At which thickness of a film with (10-10) faces does the surface energy of Ti4Al2CN (P-3m1) come to 2.333 J/m², within 0.010 J/m²? Calculations with PBE, run in GPAW, are used to settle this. The available settings are 5.3, 7.9, 10.5 and 13.1 Å, and runs at any other setting are not possible.

The initial run is made at 7.9 Å and returns 2.493 J/m². This is too high, and a single run does not show which way the setting should move, so a second run follows at 13.1 Å. It gives 2.549 J/m².

Since the last change moved the value away from the target, the setting is taken to the other side, to 5.3 Å. The result there is 2.331 J/m². The value is close enough to the target, and the workflow ends the search at this point.